**Finding a crystal with a given basal-plane phonon-limited hole mobility at 300 K among crystals that contain oxygen**

Among 10 crystals that contain oxygen, we looked for a basal-plane phonon-limited hole mobility at 300 K of 134.55 cm²/(V s), within 2.00 cm²/(V s). The basal-plane phonon-limited hole mobility at 300 K was computed with r2SCAN in VASP for one candidate at a time. The mobility also draws on other calculations: HSE06 bands from VASP, and GGA electron–phonon couplings from Quantum ESPRESSO. We list below the band gap of each candidate. The values come from earlier calculations.

| candidate | structure | band gap (eV) |
|---|---|---|
| ZrTeO | P4/nmm | 0.90 |
| Zr2N2O | I4/mmm | 2.04 |
| Al2CO | P-4m2 | 1.40 |
| HfTiN2O | I4mm | 1.40 |
| ZrHfN2O | I4mm | 2.19 |
| ZrSO | P4/nmm | 1.19 |
| Al2CO | I-42d | 2.30 |
| Hf2N2O | I4/mmm | 2.38 |
| ScAuO2 | R-3m | 2.21 |
| ZrSeO | P4/nmm | 1.01 |

For crystals that contain oxygen, earlier results show that the basal-plane phonon-limited hole mobility at 300 K is mostly lower where the band gap is larger. The search made use of this.

For ZrSeO, the first candidate, the basal-plane phonon-limited hole mobility at 300 K is 210.43 cm²/(V s). To lower the result, we chose Zr2N2O, whose band gap is larger (2.04 eV). This gives 107.86 cm²/(V s). The value is too low. The next candidate, Al2CO (P-4m2), has a smaller band gap of 1.40 eV and gives 86.82 cm²/(V s). Al2CO (P-4m2) does not follow the rule of thumb, since its result lies further from the target. The band gap is not the only factor. To raise the result, we chose ZrSO, whose band gap is smaller (1.19 eV). This gives 134.24 cm²/(V s). This is the crystal that was sought.